To pin down the pressure at which Ni2CuSn (F-43m) had a lattice parameter a of 5.8715 Å, within 0.0040 Å, a series of PBEsol runs was made in SIESTA 5.4.2. Only a fixed set of settings was available for the simulations: 0, 2, 4, 6 and 8 GPa.

The initial run was made at 0 GPa and gave 5.9286 Å. The value so far was too high. Since pressure usually shortens the lattice parameters, the next run used 4 GPa, which gave 5.8888 Å. Fitting a straight line to the last two runs gave an estimate of about 5.7 GPa. The closest available setting was 6 GPa, and it yielded 5.8705 Å. That was close enough to 5.8715 Å, and the search ended after three runs.